This part of the data set records a search for the thickness of a film with (11-20) faces that brings the ionisation energy of CdSiSbN (P3m1) to 5.470 eV, to within 0.020 eV, using calculations with HSE06 in VASP. The calculations start from crystal structures that had previously been relaxed with r2SCAN. Because runs are possible only at 3.9, 5.9, 7.8 and 9.8 Å, any setting outside this list lies beyond what the data set can address.

Starting at 9.8 Å, the value obtained is 5.136 eV. The search began at one end of the settings, where the result turned out too low. Only one direction was left open after that, and the following run, at 5.9 Å, gave 5.358 eV. Moving in the same direction as before, since the previous step fell short, the next run at 3.9 Å yields 5.456 eV. As this lies within the tolerance of the target, the search ended at this point.